For GeSb2Te4 (single layer), we search for the strain along a shortest lattice vector under uniaxial stress that brings the film height to 10.91 Å, within 0.01 Å. Each run uses PBE in ABINIT 10.8.3. Only the settings -1, 0, +1 and +2 % are available for a run, and the search stays within them.

Starting at 0 %, we find 10.87 Å. The value is too low, but one run cannot tell us the direction. So we try -1 % and obtain 10.91 Å. This meets the target of 10.91 Å within the tolerance, after two runs in total.